Sought here is a crystal among 10 crystals of space group P4/mmm that contain sulfur with an elastic constant C13 of 35.8 GPa, within 2.0 GPa. Values come from MACE-MPA-0 in MACE 0.3.16, one candidate at a time. Each candidate's formation energy, known from earlier calculations, is shown in the table.

```
candidate   formation energy (eV/atom)
MgSnS2                          -0.785
BaSiSO2                         -1.728
CaRuSO2                         -1.329
BaCa2PbS                        -1.010
Al2TeS                          -0.258
YCd4SbS2O2                      -0.846
SrRuSO2                         -1.313
PrTiSO2                         -2.553
Zn2Cd2SO3                       -0.979
BaRuSO2                         -1.277
```

Guiding the choice is a trend from earlier results for crystals of space group P4/mmm that contain sulfur: those with a higher formation energy mostly have a lower elastic constant C13.

1. The first candidate is CaRuSO2, and its elastic constant C13 comes out as 40.2 GPa.
2. That is too high, so a crystal with a higher formation energy is next: BaRuSO2, whose formation energy is -1.277 eV/atom. It gives 63.2 GPa.
3. This time the rule fails: BaRuSO2 moves away from the target, so more than formation energy is at play. The search proceeds. Since the result exceeds the target, MgSnS2 follows, with a higher formation energy of -0.785 eV/atom, and yields 36.4 GPa.

This is the crystal that was looked for. It meets 35.8 GPa, and the search needed three runs.